The aim is to identify, among 9 point defects in crystals that contain tantalum, a crystal with a defect formation energy within 0.20 eV of 5.88 eV. The defect formation energy is obtained with PBE in VASP 6.6.1 for a single candidate at a time.

Previous calculations have established the maximum shift of a host atom of all candidates. The values are collected in the table that follows.

| candidate | crystal structure | defect | max. shift of a host atom (Å) |
|---|---|---|---|
| Ta2N | P-31m | N vacancy (site 2 of 2), cell of 26 atoms | 0.03 |
| Ta2Nb2AsP3 | Cm | As-on-P antisite (site 2 of 3), cell of 24 atoms | 0.05 |
| TaNb2AlW4 | P4/mmm | Ta-on-W antisite, cell of 32 atoms | 0.05 |
| TaB2 | P6/mmm | B vacancy, +0.75% biaxial strain in the (0001) plane, cell of 23 atoms | 0.03 |
| K2TaNbO6 | P4/mmm | K interstitial, cell of 31 atoms | 0.51 |
| Ta5NbN6 | Cm | Ta vacancy (site 2 of 4), cell of 23 atoms | 0.17 |
| LaScTa2O8 | Cm | O vacancy (site 1 of 8), cell of 23 atoms | 0.77 |
| TaNb2WC2 | P3m1 | C vacancy (next to 3 Nb and 3 W), cell of 23 atoms | 0.04 |
| Ta4Zn5 | I4/mmm | Ta vacancy, cell of 26 atoms | 0.26 |

The selection is guided by a trend found earlier for point defects in crystals that contain tantalum: those with a larger maximum shift of a host atom tend to have a higher defect formation energy. Starting with the C vacancy in TaNb2WC2, one obtains a defect formation energy of 2.59 eV. As the result falls short of the target, the next candidate should have a larger maximum shift of a host atom. The K interstitial in K2TaNbO6, with 0.51 Å, gives 5.30 eV. Since the value is too low, the O vacancy in LaScTa2O8 is calculated next, its maximum shift of a host atom (0.77 Å) being larger. The result is 5.78 eV. The calculation for the O vacancy in LaScTa2O8 gives 5.78 eV, which satisfies the target of 5.88 eV. In all, three runs were made.